Using VASP with PBEsol, we search for the biaxial strain in the (0001) plane at which the c-axis Drude plasma energy of Ga3Pt2 (P-3m1) equals 3.80 eV, allowing 0.03 eV. Runs can be performed at -0.75, 0, +0.75 and +1.5 %, but not at any intermediate setting.

We start at 0 %, which gives 4.01 eV. That is above the target. A second run, at +1.5 %, gives 4.39 eV and shows the direction.

Fitting a straight line to the last two runs gives about -0.83 %. Running at -0.75 %, the nearest setting, yields 3.79 eV. The result falls within the tolerance, and no further runs are needed.